# Screening of antimony-doped crystals for a chosen value of the change in volume per atom

Among 9 antimony-doped crystals, I look for a change in volume per atom of 5.5 % within 0.2 %. Each candidate is calculated in turn with PBE in Quantum ESPRESSO 7.5.

From earlier calculations, I have the following values of distance to the site's neighbours for the candidates.

| candidate | crystal structure | defect | mean distance to neighbours (Å) |
|---|---|---|---|
| Sc4Ir7Si6 | Im-3m | Sb-doped, cell of 34 atoms | 2.67 |
| HgCdSe2 | P3m1 | Sb-doped, cell of 36 atoms | 2.78 |
| Al3GaP2N2 | Pm | Sb-doped, cell of 32 atoms | 2.54 |
| NbMoCN | P3m1 | Sb-doped, cell of 36 atoms | 2.44 |
| AlGa4As4P | R3m | Sb-doped, cell of 30 atoms | 2.61 |
| CdF2 | fluorite | Sb-doped, cell of 24 atoms | 2.33 |
| HfTiGe2O8 | I-4m2 | Sb-doped, cell of 24 atoms | 2.00 |
| Sn4As3P | Pm-3m | Sb-doped, cell of 32 atoms | 2.88 |
| NiO | R-3m | Sb-doped, cell of 28 atoms | 2.28 |

For antimony-doped crystals, earlier results indicate that the change in volume per atom is mostly smaller where the distance to the site's neighbours is larger. This guides my choice. Sb-doped Sn4As3P is calculated first and gives 0.1 %. Since the value is too low, the next candidate should have a smaller distance to the site's neighbours. I take Sb-doped HfTiGe2O8 (2.00 Å), which yields 5.6 %. This crystal is the one sought, as its value is close enough to 5.5 % to meet the tolerance.